Searching among crystals of two elements for a particular mean nearest-neighbour distance

Which of 11 crystals of two elements has a mean nearest-neighbour distance of 1.5959 Å, within 0.0500 Å? I calculated the mean nearest-neighbour distance with r2SCAN in the unnamed plane-wave code, one candidate at a time. I started from the known mean atomic mass of each candidate:

| candidate | structure | mean atomic mass (u) |
|---|---|---|
| InP | I-4m2 | 72.9 |
| CdAu | NiAs type | 154.7 |
| HfO | P-62m | 97.2 |
| B4C | R-3m | 11.1 |
| Nb2V | I4/mmm | 78.9 |
| AlAu | P2_1/m | 112.0 |
| GeN2 | Pa-3 | 33.5 |
| ZrW | Cmmm | 137.5 |
| W2C | Pbcn | 126.6 |
| Ru2Mo | C2/m | 99.4 |
| BaSe3 | P4/mbm | 93.6 |

In earlier results for crystals of two elements, a higher mean atomic mass is mostly paired with a larger mean nearest-neighbour distance. I used that pattern to decide which candidate to try. I began with BaSe3 and got 2.8675 Å. The result is above the target, so I picked B4C, whose mean atomic mass is lower at 11.1 u. It gives 1.6153 Å. That meets the target of 1.5959 Å, so this crystal is the one.